Calculations with PBEsol in VASP 6.6.1 were used to establish at which thickness of a film with (101) faces the density of states near the Fermi level of FeNi (P4/mmm) comes to 0.883 states/eV per atom, with a tolerance of 0.005 states/eV per atom. Of all conceivable settings, runs are possible only at 6.1, 8.1, 10.1 and 12.1 Å.

At 8.1 Å, the first calculation yielded 0.910 states/eV per atom. As the result lies above the target and the trend is not yet known, a second point was calculated at 12.1 Å, with the result 0.811 states/eV per atom. Since the target is bracketed by the runs at 8.1 Å and 12.1 Å, the next run was placed at 10.1 Å, giving 0.883 states/eV per atom. The required value of 0.883 states/eV per atom is reproduced within the tolerance. No further settings were tried.